Protocol: setting the band gap of MoS2 (R3m) through the number of layers

For MoS2 (R3m), the number of layers is to be found at which the band gap comes to 1.19 eV ± 0.05 eV. Each setting is calculated with PBE+D3(BJ) in VASP 6.6.1. The possible settings for a run are limited to 1, 2, 3 and 4 layers, so the answer has to be found among these values.

Run 1 is made at 4 layers. It gives 0.89 eV.

At the outer end of the range, the first run fell short of the target. This leaves one direction open, and the protocol continues with 2 layers. The value obtained there is 1.21 eV.

That is within the tolerance, and no further run is needed.